**Finding the biaxial strain in the (001) plane that gives Si5Ge (I-4m2) a chosen volume per atom**

We seek the biaxial strain in the (001) plane at which Si5Ge (I-4m2) has a volume per atom of 20.30 Å³, to within 0.03 Å³, and we use PBE in VASP to find it. Our calculations admit no settings other than -2.25, -1.5, -0.75 and 0 %.

The search opens with a run at 0 %. It yields 20.91 Å³. So far the value is too high. Given that stretching a crystal usually gives it more volume, the search turns to -1.5 %, where the calculation yields 20.51 Å³. A straight line through the two latest runs meets the target near -2.29 %. The closest setting on offer is -2.25 %. It returns 20.31 Å³. The value falls within the tolerance, which concludes the search.